Among 11 crystals that contain caesium, the target is a band gap of 0.479 eV to within 0.100 eV. Calculations use PBEsol in SIESTA 5.4.2 and treat one candidate at a time. Lattice parameters and atomic positions were fixed at the values from a PBE relaxation.

The mean atomic mass of each candidate is already known and listed below.

| candidate | mean atomic mass (u) |
|---|---|
| Cs2NaLiSiO4 (P1) | 43 |
| Cs5KZnSe4 (Cc) | 99 |
| Cs2Na2SiO4 (P-1) | 45 |
| Cs6ZnSe4 (P6_3mc) | 107 |
| Cs2MnNiI6 (P-3m1) | 114 |
| Cs2MnCuI6 (P-3m1) | 115 |
| Cs3K9Zn2Se8 (Cm) | 69 |
| CsKPtBr3Cl3 (R3m) | 79 |
| Cs2LiSbBr6 (Amm2) | 87 |
| Cs2MnAuCl6 (P-3m1) | 73 |
| CsPH2O4 (P2_1/m) | 29 |

Earlier results for crystals that contain caesium show that those with a higher mean atomic mass mostly have a smaller band gap. This guides the choice of candidates.

1. The first candidate is CsPH2O4, with a band gap of 5.003 eV.
2. That is too high, so a crystal with a higher mean atomic mass comes next: Cs2MnCuI6, with a mean atomic mass of 115 u. It gives 0.000 eV.
3. Linear estimate from the last two results: a mean atomic mass of about 107 u. Nearest remaining candidate: Cs6ZnSe4 (107 u). Result: 1.497 eV.
4. The last two results, on a straight line, place the target near a mean atomic mass of 112 u. We take Cs2MnNiI6, the closest of the rest at 114 u, and obtain 0.546 eV.

This crystal fits the requirement within the tolerance, which completes the search after four runs.